Dependence of the mean nearest-neighbour distance of LaS (rock salt) on share of S replaced by Se

Calculations with PBE, performed in Quantum ESPRESSO, were used to establish at which share of S replaced by Se the mean nearest-neighbour distance of LaS (rock salt) came to 3.050 Å within a tolerance of 0.006 Å. The calculations were restricted to 0, 25, 50, 75 and 100 %, and no other settings were available.

The search began at 75 %, where the result was 3.027 Å. The value was below the target. To establish the direction of change, a second run was made at 25 %, and it gave 2.971 Å.

A linear estimate from the last two runs placed the target near 96 %. The run was made at the closest available setting, 100 %, and gave 3.053 Å. The value was within the tolerance, so the search concluded after three runs.